# Determination of the biaxial strain in the (001) plane at which TiN (rock salt) reaches a target volume per atom

The question is at which biaxial strain in the (001) plane the volume per atom of TiN (rock salt) equals 9.51 Å³, to within 0.02 Å³. It is answered by PET-OMAD-S calculations carried out in UPET. Runs are available only at the following settings: 0, +0.75, +1.5 and +2.25 %.

At +2.25 %, the calculated value is 9.61 Å³. The current result is too high. It is known that stretching a crystal usually gives it more volume. Accordingly, +0.75 % is chosen next. Result: 9.39 Å³. A straight line through the last two runs reaches the target at about +1.57 %. The nearest available setting is +1.5 %, which gives 9.50 Å³. This meets the target within the tolerance, which concludes the search.